**Determination of the strain along [010] under uniaxial stress that gives PtSnTe4 (P2/m) a specified density**

The aim is to determine at which strain along [010] under uniaxial stress the density of PtSnTe4 (P2/m) reaches 8.407 g/cm³, within 0.005 g/cm³. This is addressed with calculations at the PBEsol level in VASP 6.6.1. Calculations are available only at -2.4, -1.2, 0, +1.2 and +2.4 %.

The search begins at -1.2 %, where the result is 8.492 g/cm³. Because stretching a crystal usually lowers its density, a value that is too high points to 0 % as the next setting. This run gives 8.464 g/cm³. The last two results, joined by a straight line, point to about +2.4 %. The nearest available setting is used, at +2.4 %, and gives 8.406 g/cm³. With this result inside the tolerance, the search is complete after three runs.